The aim is to find the biaxial strain in the (001) plane at which Zr3TiO8 (I-42m) has a mean nearest-neighbour distance of 2.012 Å, within 0.002 Å. The runs use MACE-MPA-0 in MACE. The possible settings are -1.5, -0.75, 0, +0.75 and +1.5 %. Values between them were not calculated.

The first run, at 0 %, gives 1.999 Å. The result so far was too low. Since stretching a crystal usually moves its atoms apart, the next run used +0.75 %. It gave 2.007 Å.

By a linear estimate, the target lies at about +1.22 %. The run is made at +1.5 %, the nearest possible setting. It yields 2.015 Å. The search ended without a suitable setting. The settings +0.75 % and +1.5 % are neighbours, and the target lies between their results. Neither result is within the tolerance. The closest is +1.5 %, with 2.015 Å. Linear interpolation places the target of 2.012 Å at about +1.22 %.